A density to order: choosing from crystals of space group Cm

Which of 10 crystals of space group Cm has a density of 2.77 g/cm³, within 0.20 g/cm³? I calculated the density with PET-OMAD-S in UPET 0.3.1, one candidate at a time.

Each candidate's mean atomic mass was available before the search:

| candidate | mean atomic mass (u) |
|---|---|
| MgZn3Hg2Te6 | 116 |
| Si10GeC | 30 |
| Al2CuAg | 56 |
| YScIn4N6 | 56 |
| Al5InP6 | 36 |
| ZrTaV4 | 79 |
| GaIn4BAs6 | 82 |
| BiSb3Te4Se2 | 124 |
| HfCu2HgSeS3 | 85 |
| TaNb2VO10 | 41 |

To pick the next candidate, I leaned on a pattern seen in earlier results for crystals of space group Cm: where the mean atomic mass is higher, the density is mostly higher as well.

The search opens with ZrTaV4, whose density turns out to be 8.64 g/cm³.

The value is too high, so the next candidate has a lower mean atomic mass: Si10GeC, at 30 u, giving 2.75 g/cm³.

This crystal fits the target of 2.77 g/cm³, and I stopped there after two runs.